Finding the isotropic strain that gives Mo (bcc) the energy above the undeformed crystal we want

We want the isotropic strain at which the energy above the undeformed crystal of Mo (bcc) reaches 47 meV/atom, within 5 meV/atom, and we find it with r2SCAN calculations in the unnamed plane-wave code. We can only run calculations at +0.5, +1, +1.5, +2, +2.5 and +3 %, so those are the settings we have to work with.

Our first try is at +1 %, and it comes out at 12 meV/atom. Right now we are too low. Here the physics helps: the energy rises as the crystal is deformed further. That points us to +2.5 %, which gives 69 meV/atom.

The results at +1 % and +2.5 % lie on either side of the target, so we pick +2 % in between and get 45 meV/atom. Close enough: the result sits within the tolerance, so the search ends here.